**Setting the biaxial strain in the (001) plane to reach a wanted effective hole mass for SnPbO3 (Amm2)**

Here is a search problem. For SnPbO3 (Amm2), at which biaxial strain in the (001) plane does the effective hole mass come to 0.724 mₑ within 0.010 mₑ? The runs use LDA in ABINIT. The available settings are limited to -3.6, -2.4, -1.2 and 0 %.

Our first try is at -1.2 %, and it comes out at 0.806 mₑ. Too high so far. To see which way the value moves, we make a second run at 0 %, which gives 0.910 mₑ. A straight line through the last two runs reaches the target at about -2.1 %. The nearest available setting is -2.4 %, and it gives 0.731 mₑ. We are done. At -2.4 % the result is 0.731 mₑ, close enough to the target of 0.724 mₑ, after three runs in total.

For reference, here are all the runs from this exercise, in the order they were carried out.

```
strain (%)  hole mass (mₑ)
-1.2                 0.806
0                    0.910
-2.4                 0.731
```